A screen of crystals that contain iron for a chosen Debye temperature

We search 11 crystals that contain iron for one with a Debye temperature of 406.63 K, within 5.00 K, computing candidates one by one with EAM in LAMMPS.

For each candidate, the volume per atom from earlier calculations is as follows.

| candidate | structure | volume per atom (Å³) |
|---|---|---|
| FeCoNi4Pt6 | I4/mmm | 12.7 |
| FeCo2Pd | P2/m | 12.4 |
| Fe3Pd5 | Pm | 13.7 |
| Fe3Ni5Pt4 | Pmmm | 12.0 |
| Fe2Co6Ni6PdPt | I-42m | 11.5 |
| FeCo2Ni | R-3m | 11.2 |
| FeCo3 | Cu3Au type | 11.3 |
| Fe6Co5Pt | Pmmm | 11.4 |
| Fe2Ni8PdPt | P2/m | 11.5 |
| FeCoNi2 | P-3m1 | 11.1 |
| Fe3CoNiPt | Amm2 | 11.6 |

For crystals that contain iron, earlier results mostly pair a larger volume per atom with a lower Debye temperature. Candidates are picked with this in mind. We start with Fe2Co6Ni6PdPt, which gives 362.83 K. Since the result falls short, the next pick has a smaller volume per atom: FeCoNi2 at 11.1 Å³, yielding 406.42 K. Here the search ends, since this is the crystal that was looked for.